For Zr3HfO8 (P-4m2), the biaxial strain in the (001) plane is varied until the band gap is 4.070 eV within 0.030 eV. Each run is a PBE calculation in GPAW 26.7.0. Runs are possible only at -0.8, 0, +0.8 and +1.6 %.

The first run, at 0 %, gives 4.127 eV. That is too high, and one run does not show which way to go, so a second run is made at −0.8 %. It gives 4.198 eV.

The last two runs give a linear estimate of about +0.64 %. Nearest available: +0.8 %, with 3.970 eV. No available setting gives 4.070 eV within the tolerance. Between the neighbours 0 % and +0.8 % it would be reached at about +0.29 %, judging by a straight line through their results. Closest run: 0 %, 4.127 eV.